This search seeks the biaxial strain in the (110) plane at which the band gap of SiC (zinc blende) equals 2.07 eV within 0.01 eV, computed with G0W0@PBE in ABINIT 10.8.3. Structures were relaxed beforehand with PBE. The accessible settings are restricted to 0, +0.75, +1.5 and +2.25 %.

The run at 0 % returns 2.15 eV.
The opening run at an extreme setting came out too high, which leaves settings on one side only. At +0.75 %, the value is 2.07 eV.
This satisfies the tolerance, and the search is complete after two runs.